# Searching among crystals of space group C2/m for a chosen Fermi velocity

The question here is which of 8 crystals of space group C2/m has a Fermi velocity of 1.5 ×10⁵ m/s, within 0.1 ×10⁵ m/s. The Fermi velocity is calculated with LDA in SIESTA, one candidate at a time. Before these calculations, all structures were relaxed with PBEsol. For each candidate, the mean atomic mass is known in advance, as listed here.

| candidate | mean atomic mass (u) |
|---|---|
| RhIr3 | 169.9 |
| NiPd | 82.6 |
| CoNi2Cu | 60.0 |
| LiNiO2 | 24.4 |
| Pd2RhIr | 127.0 |
| Al3Ir | 68.3 |
| CoRh | 80.9 |
| NiCu | 61.1 |

Earlier results for crystals of space group C2/m show that those with a higher mean atomic mass mostly have a higher Fermi velocity. This guides the choice of the next candidate. For NiPd, the first candidate, the result is 2.3 ×10⁵ m/s. This is too high, so we turn to a crystal with a lower mean atomic mass: NiCu, with 61.1 u. It gives 2.3 ×10⁵ m/s. The value lies above the target, so the next candidate should have a lower mean atomic mass. We choose LiNiO2 (24.4 u) and obtain 1.5 ×10⁵ m/s. This is the crystal we wanted, and the search ended after three runs.